Our question concerns BN (P6_3/mmc): what shear strain between [0001] and [1-100] brings its minimum direct gap to 6.16 eV, give or take 0.01 eV? To find out, we run TASK calculations in VASP. All calculations start from structures that were relaxed with r2SCAN+rVV10 in a previous step. The calculations in this exercise can only be run at the following settings: 0, +1.5, +3 and +4.5 %.

As a starting point we take 0 %, and the result is 6.31 eV.
Since the first run already sat at an end of the range and came out too high, the search can only move the other way. +3 % gives 6.16 eV.
The result is within the accepted tolerance, so we can stop.